We have 13 crystals that contain zirconium. We want one whose maximum zone-centre phonon frequency without LO shift is 373.4 cm⁻¹, give or take 20.0 cm⁻¹. The maximum zone-centre phonon frequency without LO shift comes from PET-OMat-S calculations in UPET, one crystal after another. Here is the mean nearest-neighbour distance for each candidate, taken from earlier calculations.

| candidate | structure | mean nearest-neighbour distance (Å) |
|---|---|---|
| BaSrZr2Se6 | P-6m2 | 2.8761 |
| Zr3Sn3N8 | R-3m | 2.1291 |
| Zr4ZnAlC2 | P-6m2 | 2.4820 |
| Zr2NbCN2 | I4mm | 2.2476 |
| Zr2HfCN2 | C2/m | 2.2806 |
| ZrTa2Nb2WN6 | P-6 | 2.0881 |
| Zr4HfN5 | I4/m | 2.2708 |
| Zr2PtWSi4 | Pm | 2.5328 |
| ZrHf2C3 | I4/mmm | 2.3198 |
| BaZrIr6Si4 | P6/mmm | 2.5631 |
| ZrHfSi2 | Pmm2 | 2.6228 |
| ZrHf3O8 | C222 | 2.0676 |
| ZrIr3 | Cu3Au type | 2.8123 |

Earlier results for crystals that contain zirconium give a useful rule. A larger mean nearest-neighbour distance mostly comes with a lower maximum zone-centre phonon frequency without LO shift. So the mean nearest-neighbour distance guides the choice.

We start with Zr4HfN5. The result is 479.6 cm⁻¹.

Too high. We move to a larger mean nearest-neighbour distance and pick Zr4ZnAlC2, whose mean nearest-neighbour distance is 2.4820 Å. This gives 557.1 cm⁻¹.

Zr4ZnAlC2 breaks the rule of thumb. Its result moved away from the target. Clearly mean nearest-neighbour distance is not the only factor. We go on. Since the result is too high, we choose a crystal with a larger mean nearest-neighbour distance. This is ZrIr3, at 2.8123 Å. Its result is 199.0 cm⁻¹.

A straight line through the last two results puts the target at a mean nearest-neighbour distance of about 2.6514 Å. Of the remaining candidates, ZrHfSi2 comes nearest (2.6228 Å). It gives 385.4 cm⁻¹.

This crystal meets the target of 373.4 cm⁻¹. The search ends after four runs.